Target: a lattice parameter a of 6.335 Å, within 0.080 Å, from a pool of 11 crystals with the fluorite structure. Each run covers one candidate, using rSCAN in GPAW 26.7.0.

Each candidate's mean atomic mass is known beforehand and given below.

| candidate | mean atomic mass (u) |
|---|---|
| IrSn2 | 143.21 |
| ZrH2 | 31.08 |
| PtSn2 | 144.17 |
| ZrO2 | 41.07 |
| HfH2 | 60.17 |
| TiO2 | 26.62 |
| AuSn2 | 144.80 |
| BaCl2 | 69.41 |
| NiSi2 | 38.29 |
| TiH2 | 16.63 |
| RhSn2 | 113.44 |

For crystals with the fluorite structure, earlier results mostly pair a higher mean atomic mass with a larger lattice parameter a. Candidates are picked with this in mind. For TiH2, the first candidate, the result is 4.400 Å. Since the result falls short, the next pick has a higher mean atomic mass: RhSn2 at 113.44 u, yielding 6.355 Å. Here the search ends, since this is the crystal that was looked for.